Task: find the pressure at which the lattice parameter a of La2AlRuO6 (P4/mmm) reaches 3.8365 Å, within 0.0040 Å. Each run calculates the lattice parameter a with PET-OMAD-S in UPET 0.3.1. Runs are possible only at 0, 3, 6 and 12 GPa.

Starting at 0 GPa, the result is 3.8766 Å. The value is too high, and pressure usually shortens the lattice parameters. The next setting is therefore 6 GPa, with a result of 3.8392 Å. This is within the tolerance, so the search ends.